### Finding the shear strain between [11-20] and [1-100] that gives CdTe (wurtzite) a chosen minimum direct gap

The aim is to find the shear strain between [11-20] and [1-100] at which CdTe (wurtzite) has a minimum direct gap of 1.092 eV, within 0.004 eV. The runs were made with mBEEF in VASP. Calculations can be run only at the settings 0, +1.5, +3 and +4.5 %, so the answer has to be taken from among these values.

The search starts at 0 %, with a result of 1.149 eV. The search began at the edge of the available settings, where the result came out too high. This leaves one direction open, and the run with +1.5 % gives 1.111 eV.

The last step went the right way but not far enough, so the next run is at +4.5 %, further on. It gives 1.064 eV. The last two results, joined by a straight line, reach the target at about +2.7 %. A run at +3 %, the nearest setting, gives 1.090 eV. Since this falls within the tolerance, the search is complete after four runs.

The table below lists every run described above, in the order in which it was made.

\begin{tabular}{lr}
\hline
strain (\%) & minimum direct gap (eV) \\
\hline
0 & 1.149 \\
1.5 & 1.111 \\
4.5 & 1.064 \\
3 & 1.090 \\
\hline
\end{tabular}